The aim here is to identify, among 10 arsenic-doped crystals, a crystal whose substitution energy equals 3.25 eV within 0.07 eV. Candidates are calculated one after another with r2SCAN+D3(BJ) in the unnamed plane-wave code.

Earlier calculations provide the change in volume per atom for every candidate, as given in the following table.

| candidate | crystal structure | defect | change in volume (%) |
|---|---|---|---|
| Pt3SnSe6S2 | P3m1 | As-doped, cell of 48 atoms | -1.073 |
| CdHgTeS | P-4m2 | As-doped, cell of 32 atoms | 0.217 |
| Ga3In3Te4Se2 | Cm | As-doped, cell of 36 atoms | -2.585 |
| W2Mo2Te5Se3 | Pm | As-doped, cell of 24 atoms | -2.320 |
| InSe | P6_3/mmc | As-doped, cell of 32 atoms | -0.352 |
| Mo2Te3Se | P3m1 | As-doped, cell of 24 atoms | -0.857 |
| W3MoS8 | Pmm2 | As-doped, cell of 24 atoms | -0.076 |
| Pt2Sn3S10 | C2/m | As-doped, cell of 45 atoms | -0.608 |
| YN | rock salt | As-doped, cell of 54 atoms | 2.382 |
| Sn2TeSeS2 | Cm | As-doped, cell of 24 atoms | -0.433 |

In earlier results for arsenic-doped crystals, the change in volume per atom and the substitution energy mostly rise together, those with a larger change in volume per atom having a higher substitution energy. This serves as a guide to the choice.

As-doped Pt2Sn3S10 is calculated first and gives 2.25 eV.

The result lies below the target. A candidate with a larger change in volume per atom is therefore selected, namely As-doped CdHgTeS, at 0.217 %, and its calculation yields 1.57 eV.

With As-doped CdHgTeS, the result moves away from the target, in contrast to what the rule of thumb suggests. Since the change in volume per atom is clearly not decisive by itself, the search is continued. To raise the result, the search moves to a larger change in volume per atom, selecting As-doped YN (2.382 %). The value obtained is 3.21 eV.

This crystal thus satisfies the criterion, and the search ends here.